# Search over share of N replaced by P for a prescribed mean nearest-neighbour distance in GaN (wurtzite)

Calculations with PBEsol in the unnamed plane-wave code were used to find the share of N replaced by P that brings the mean nearest-neighbour distance of GaN (wurtzite) to 2.1717 Å within 0.0200 Å. Within this data set, the setting takes the values 0, 16.7, 66.7, 83.3 and 100 % only.

The first run, at 16.7 %, gives 1.9825 Å.

As the value is below the target and its dependence on the setting is not yet known, a further run was made at 83.3 %, yielding 2.1842 Å. The result agrees with the target of 2.1717 Å within the tolerance, so no further runs were made.